**Selecting a crystal by ionisation energy from films that contain gallium**

This section looks among 8 films that contain gallium for one whose ionisation energy lies within 0.05 eV of 5.16 eV. Each candidate was calculated in turn with LDA in GPAW 26.7.0. The crystal structures were relaxed beforehand with a different method, PBE. The table below lists the band gap of each candidate, taken from earlier calculations.

\begin{tabular}{lrrr}
\hline
candidate & crystal structure & film & band gap (eV) \\
\hline
Ga2SbAs(11-20) & R3m & 10.6 Å & 0.4 \\
Ga4In2SbAsP4(100) & – & 8 Å, Sb at the surface & 1.1 \\
GaAlN2(11-20) & P3m1 & 9.5 Å & 2.2 \\
AlGaBiAs(11-20) & R3m & 8.6 Å & 0.6 \\
GaSb(001) & Pa-3 & 3.8 Å & 1.3 \\
GaN(10-10) & wurtzite & 5.6 Å & 1.8 \\
Al3Ga2As5(100) & Imm2 & 6.1 Å & 0.3 \\
GaInP2(100) & Pmn2\_1 & 6.1 Å & 1.1 \\
\hline
\end{tabular}

Earlier results for films that contain gallium show that those with a larger band gap mostly have a higher ionisation energy, and I used this to guide the choice.

1. I began with AlGaBiAs(11-20), which gave 4.80 eV.
2. As the result was below the target, the next candidate needed a larger band gap. Ga4In2SbAsP4(100), with 1.1 eV, gave 5.08 eV.
3. To bring the value up, I chose GaSb(001), whose band gap is larger at 1.3 eV. Its result was 5.18 eV.

That places the crystal within the tolerance, and the search among the candidates ended there.